**Which biaxial strain in the (001) plane gives the target mean nearest-neighbour distance in Ba2HfTiO6 (P4mm)**

The question is what biaxial strain in the (001) plane brings the mean nearest-neighbour distance of Ba2HfTiO6 (P4mm) to 2.12 Å, give or take 0.01 Å. It is settled by PBEsol calculations in GPAW. Calculations are limited to -3, -1.5, 0, +1.5 and +3 %.

A first run is made at 0 %. It gives 2.14 Å. The value so far is too high. Since stretching a crystal usually moves its atoms apart, the next setting is -3 %, on the side this points to. It gives 2.10 Å.

On a linear estimate the target lies at about -1.5 %. The nearest setting that can be used is -1.5 %. It gives 2.12 Å. This lies close enough to the target of 2.12 Å, and the search stops after three runs.